## Searching crystals that contain nickel for a chosen linear thermal expansion coefficient at 300 K

The aim is to find, among 13 crystals that contain nickel, a crystal with a linear thermal expansion coefficient at 300 K of 7.86 ×10⁻⁶/K, allowing 0.20 ×10⁻⁶/K. Calculations with PET-OMAD-S in UPET are done for one candidate after another.

Earlier calculations give the shear modulus of each candidate, as listed in the following table.

| candidate | shear modulus (GPa) |
|---|---|
| ScNiSb (half-Heusler) | 62.88 |
| NiH (rock salt) | 104.88 |
| NiBiSe (P2_13) | 42.83 |
| NiW2B2 (Immm) | 192.42 |
| Ni3Se2 (R32) | 51.92 |
| LaNi2Si2 (I4/mmm) | 58.04 |
| TaNbNi2 (P4/mmm) | 65.47 |
| Hf2Ni2GeSn (P-4m2) | 73.23 |
| NiAs2 (Pa-3) | 53.46 |
| Ni4W (I4/m) | 98.21 |
| Co3NiSi8 (Pm-3m) | 81.89 |
| LuNiSb (half-Heusler) | 54.21 |
| NiRh3 (P-6m2) | 114.25 |

Within crystals that contain nickel, earlier results link a higher shear modulus to a smaller linear thermal expansion coefficient at 300 K in most cases, which offers a guide for the search.

The search starts with NiAs2, whose linear thermal expansion coefficient at 300 K is found to be 8.77 ×10⁻⁶/K.

Being above the target, this result leads us to Hf2Ni2GeSn, which has a higher shear modulus of 73.23 GPa. The calculation returns 8.42 ×10⁻⁶/K.

From a linear estimate based on the last two results, the target should lie at a shear modulus near 104.86 GPa. The nearest remaining candidate, NiH at 104.88 GPa, gives 7.76 ×10⁻⁶/K.

This crystal is therefore the one being looked for, and the search stops.